**Finding the strain along [100] under uniaxial stress that gives HfTiO4 (P2_1) a chosen volume per atom**

We want the strain along [100] under uniaxial stress that brings the volume per atom of HfTiO4 (P2_1) to 10.78 Å³. A deviation of up to 0.01 Å³ is accepted. The runs use PBE, in VASP 6.6.1. Only a fixed set of settings is allowed: -1, -0.5, 0, +0.5 and +1 %.

To begin, we take 0 %. This yields 10.80 Å³.

The result so far is too high. Physics gives a guide here: stretching a crystal usually gives it more volume. Following it, we choose -0.5 % and obtain 10.78 Å³. That is close enough to 10.78 Å³. The search stops after two runs.